# Lattice parameter c of SiPb2N2Cl2 (C2/m) as a function of pressure

This search determines the pressure that brings the lattice parameter c of SiPb2N2Cl2 (C2/m) to 6.587 Å (tolerance 0.050 Å). Each run is an rVV10 calculation in the unnamed code. Runs are available only at 0, 2, 4 and 6 GPa.

We begin at 0 GPa and obtain 7.358 Å.

The result so far is too high. Since pressure usually shortens the lattice parameters, the next run uses 4 GPa, which gives 6.573 Å.

This meets the target of 6.587 Å within the allowed deviation. No further runs are needed.

Between the runs, the interpolated setting for exactly 6.587 Å is about 3.93 GPa.